**Finding the shear strain between [001] and [110] that gives ZnTe (zinc blende) a chosen mean nearest-neighbour distance**

I tried to determine the shear strain between [001] and [110] at which ZnTe (zinc blende) reaches a mean nearest-neighbour distance of 2.650 Å, allowing a deviation of 0.001 Å. All runs were done with WC in SIESTA. The settings available to me were 0, +1.5, +3 and +4.5 %, and no others.

At 0 %, where I began, the value came out as 2.655 Å. The starting setting was already at the limit of the range, and the value was too high, so only one direction was left to search. The run with +1.5 % gave 2.650 Å. That is close enough to the target of 2.650 Å, and the search ended after two runs.